We search 10 crystals of space group P4_2/mcm for a formation energy of -3.399 eV/atom, within 0.100 eV/atom. Each candidate needs its own calculation. These use MACE-MPA-0 in MACE 0.3.16. For each candidate, the mean nearest-neighbour distance is already known from previous calculations. The table collects them.

\begin{tabular}{lr}
\hline
candidate & mean nearest-neighbour distance (Å) \\
\hline
Bi2O3 & 2.372 \\
Sc2O3 & 2.105 \\
FeGePb & 2.708 \\
GaInTeSe & 2.764 \\
Y2O3 & 2.261 \\
Sb2O3 & 2.289 \\
SrHf2PbO6 & 2.204 \\
SrCaRu2O6 & 2.098 \\
LaAl2BiO6 & 2.041 \\
BaSrHf2O6 & 2.229 \\
\hline
\end{tabular}

We know something about crystals of space group P4_2/mcm from earlier results. Their mean nearest-neighbour distance and formation energy mostly rise together. So a candidate with a larger mean nearest-neighbour distance likely has a higher formation energy. We start with BaSrHf2O6. The result is -3.527 eV/atom. Too low. We move to a larger mean nearest-neighbour distance and choose Y2O3 (2.261 Å). The result is -3.382 eV/atom. The tolerance is met. We have found the crystal we were looking for.